At which thickness of a film with (100) faces does the work function of La2AlGa3Ni2 (Cmmm) reach 3.46 eV, within 0.02 eV? Calculations with r2SCAN in the unnamed code answer this. The crystal structures were relaxed beforehand with PBE. We are restricted to runs at 4.2, 6.4, 8.5 and 10.6 Å.

The search begins with a run at 6.4 Å, which gives 3.71 eV.

This is too high, and a single run does not show which way to go, so a second run is made at 8.5 Å. It gives 3.82 eV.

This moved the value the wrong way. A run at 4.2 Å, on the other side, gives 3.45 eV.

This meets the target of 3.46 eV within the tolerance, and the search ends.